# Screening crystals with the cubic perovskite structure for a chosen value of the minimum direct gap

We have 9 crystals with the cubic perovskite structure and want one with a minimum direct gap of 1.09 eV, give or take 0.09 eV. The minimum direct gap is obtained from PBE calculations in GPAW, for one candidate after another. The crystal structures had been relaxed beforehand with a different method, r2SCAN. We already have the mean atomic mass for all candidates. These values are listed here.

```
candidate,mean atomic mass (u)
CsGeBr3,89.1
CsPbBr3,116.0
CaTiO3,27.2
CsHgF3,78.1
CaZrO3,35.9
CsSnBr3,98.3
PbTiO3,60.6
BaTiO3,46.6
SrSnO3,50.9
```

For crystals with the cubic perovskite structure, previous results suggest that the minimum direct gap is mostly smaller where the mean atomic mass is higher. The choice is guided by this.

The first candidate is CsSnBr3, with a minimum direct gap of 0.45 eV. Too low. The next candidate, CsHgF3, has a lower mean atomic mass (78.1 u) and gives 2.86 eV. The linear estimate from the last two results places the target near a mean atomic mass of 92.9 u. The closest remaining candidate is CsGeBr3, at 89.1 u, which yields 0.58 eV. It is worth recording where this search finishes. The bounds on the mean atomic mass are 78.1 u and 89.1 u, fixed by the results so far and by the guiding rule, and no untried crystal falls between them. The best we managed was 0.58 eV, for CsGeBr3, after three runs in total.